This section determines the pressure at which CaVO3 (cubic perovskite) attains a volume per atom of 10.470 Å³, within 0.030 Å³, using PBE calculations carried out in GPAW 26.7.0. Calculations are available at 0, 3, 6, 9 and 12 GPa and at no other settings.

The first run, at 0 GPa, gives 11.082 Å³. The value so far is too high. Since pressure lowers the volume per atom, the next setting is 3 GPa, which gives 10.910 Å³.

The linear estimate from the last two runs is about 10.7 GPa, and the nearest available setting, 12 GPa, yields 10.464 Å³. This lies within the tolerance of the target, and the search ends after three runs.